Here we search 13 crystals with the cubic perovskite structure for one with a Debye temperature of 199.23 K, accepting a deviation of 20.00 K. The calculations, made one candidate at a time, use SevenNet-0 in SevenNet 0.13.0. Before we begin, it is helpful to see the mean nearest-neighbour distance of each candidate. The values in the table come from earlier calculations.

| candidate | mean nearest-neighbour distance (Å) |
|---|---|
| KMnF3 | 2.31 |
| BaInH3 | 2.33 |
| RbCdF3 | 2.44 |
| SrHfO3 | 2.24 |
| NaNiF3 | 2.16 |
| BaGeO3 | 2.16 |
| YCuO3 | 2.05 |
| RbCdBr3 | 3.02 |
| CsTlF3 | 2.60 |
| RuPbO3 | 2.17 |
| CsCdI3 | 3.27 |
| SrTiO3 | 2.14 |
| SrSnO3 | 2.23 |

Among crystals with the cubic perovskite structure, a larger mean nearest-neighbour distance has mostly gone together with a lower Debye temperature in earlier results. This helps us decide which candidate to try next.

Our starting candidate is NaNiF3, whose Debye temperature is found to be 420.88 K. The result lies above the target. We therefore turn to CsTlF3, which has a larger mean nearest-neighbour distance of 2.60 Å, and obtain 193.71 K. Since the value lies within the tolerance, this is the crystal we set out to find. In total the search required two runs.